## Pressure and the lattice parameter a of NaNO2 (Imm2)

The aim was to find the pressure at which the lattice parameter a of NaNO2 (Imm2) reached 3.2742 Å, within 0.0200 Å. Each run was a PET-OMat-S calculation in UPET. The settings open to the runs were limited to 0, 2.5, 5 and 10 GPa.

The first calculation was done at 0 GPa and gave 3.5899 Å.

The value so far was too high. Since pressure usually shortens the lattice parameters, the next run used 2.5 GPa, which gave 3.4088 Å.

A straight line through the last two runs reached the target at about 4.4 GPa. The nearest available setting was 5 GPa, which gave 3.2795 Å.

Since this lay within the tolerance, the search was complete.